This search looks among 12 crystals of space group Cmc2_1 for one whose volume per atom equals 31.562 Å³, within 0.800 Å³. Candidates are calculated one after the other with PBE in Quantum ESPRESSO. For all candidates, the mean atomic mass is available before the search begins. The values are as follows.

```
candidate  mean atomic mass (u)
K2Se3                        63
K2PbO3                       56
Bi2SiO5                      66
Cs2Se3                      101
Rb2S3                        53
Sc2ZrHfO7                    43
Ti2SN2                       31
Zn2CdS3                      57
CoO                          37
NbAlO4                       31
Al2InP3                      44
PdBi                        158
```

For crystals of space group Cmc2_1, earlier results indicate that the volume per atom is mostly larger where the mean atomic mass is higher. The search uses this to decide which candidate to try.

The first crystal to be calculated is K2PbO3, and the result is 19.335 Å³. To bring the value up, the next candidate should have a higher mean atomic mass. The choice is Cs2Se3, at 101 u, which gives 40.578 Å³. The last result exceeds the target, so K2Se3 is calculated next, with a lower mean atomic mass of 63 u. It gives 31.614 Å³. That meets the target of 31.562 Å³ within the tolerance, and the search stops after three runs.